Using Quantum ESPRESSO 7.5 with PBE, I determine at which biaxial strain in the (001) plane the band gap of ScAl4InN6 (Cm) is 2.25 eV, to within 0.04 eV. I can run the calculations only at the following settings: -3, -1.5, 0, +1.5 and +3 %.

At 0 %, the first calculation yields 2.74 eV. The result exceeds the target. To see which way to move, I make a second run at +1.5 %, which gives 2.51 eV. A straight line through the last two runs reaches the target at about +3.2 %. The nearest available setting is +3 %, which gives 2.26 eV. That meets the target of 2.25 eV within the tolerance, and the search ends after three runs.